This search looked for a crystal among 9 crystals of four elements with a band gap of 5.05 eV, within 0.20 eV. The band gap was computed one candidate at a time, with B3LYP in VASP. All crystals had first been relaxed with r2SCAN, and these structures were then used for the calculations.

Before the search began, the mean atomic mass of each candidate was known. It is given below.

```
candidate    structure  mean atomic mass (u)
Ga3In3Sb5As         Cm                   103
Zn6Te3Se2S        P3m1                    80
Cd4Te2SeS         P3m1                   102
Sc2TaNbO8           C2                    41
LuAl2GaO6           R3                    39
Cd6Te3Se2S        P3m1                   104
TiSnPb2O6          R3m                    68
Sc2InBN4          P3m1                    34
LuGe3H3O6          R3m                    38
```

Earlier results for crystals of four elements showed that those with a higher mean atomic mass mostly had a smaller band gap, and this was used to guide the choice of candidates.

The first calculation was for Cd6Te3Se2S, and the result was 1.20 eV. Because the result was too low, the search turned to a lower mean atomic mass. Sc2TaNbO8, with a mean atomic mass of 41 u, gave 5.15 eV. This identified the crystal that had been sought, so no more candidates were checked.